This report tracks a search for the biaxial strain in the (001) plane that brings the mean nearest-neighbour distance of Ta2O5 (Pmmn) to 1.8979 Å within 0.0020 Å, using PBE in Quantum ESPRESSO 7.5. The available settings are limited to -1.5, -1, -0.5 and 0 %.

Starting at -1 % gives 1.9047 Å. The value so far is too high. Since stretching a crystal usually moves its atoms apart, the next run used -1.5 %, which gave 1.8940 Å. The search ends without a match. Between the neighbouring settings -1.5 % and -1 % the result crosses 1.8979 Å, but neither falls within tolerance. -1.5 % comes closest, with 1.8940 Å, and a straight line between the two gives about -1.32 %.